# The Young's modulus of crystals of three elements: looking for a match

Here, 12 crystals of three elements are candidates for a Young's modulus of 137 GPa, with a tolerance of 9 GPa. Their Young's moduli are calculated singly with MACE-MPA-0, run in MACE, until one fits. Each candidate's volume per atom is known from earlier work of this kind and is shown in the following table.

```
candidate          volume per atom (Å³)
CoIrSi2 (P2_1)                     12.1
CaAl2C2 (P2/m)                     14.7
AlIn4N5 (R-3m)                     12.1
CoAgSn8 (C222)                     24.4
ScInO3 (P6_3/mmc)                  13.2
BaPbO2 (P4/mmm)                    20.1
NbGeO4 (R-3m)                      10.6
TmInAg2 (Heusler)                  21.0
Os4GeSn3 (R3)                      16.8
ZrNbO4 (P2_1)                      11.6
NiPtMo (Imm2)                      14.0
Ca3CO (Pm-3m)                      19.3
```

Previous results for crystals of three elements reveal that the volume per atom and the Young's modulus tend to move in opposite directions, those with a larger volume per atom mostly having a lower Young's modulus. This helps to narrow the search.

1. The first calculation, for ZrNbO4, yields 185 GPa.
2. The result exceeds the target, and the search turns to a larger volume per atom. The choice is CaAl2C2, at 14.7 Å³, which yields 138 GPa.

The result identifies this crystal as the one sought, which concludes the search.